Search over biaxial strain in the (0001) plane for GaInP2 (R3m). Goal: maximum zone-centre phonon frequency without LO shift 340 cm⁻¹ ± 1 cm⁻¹. Each run uses GFN1-xTB in tblite. Runs are available only at -2, -1, 0, +1 and +2 %.

Run 1 at 0 % yields 344 cm⁻¹. The value is too high, and one run does not show the direction. A second run at +1 % gives 338 cm⁻¹. The search ends without a match. Settings 0 % and +1 % are adjacent and bracket the target of 340 cm⁻¹. Neither result is within tolerance. Closest: +1 %, with 338 cm⁻¹. A straight line between them gives about +0.7 %.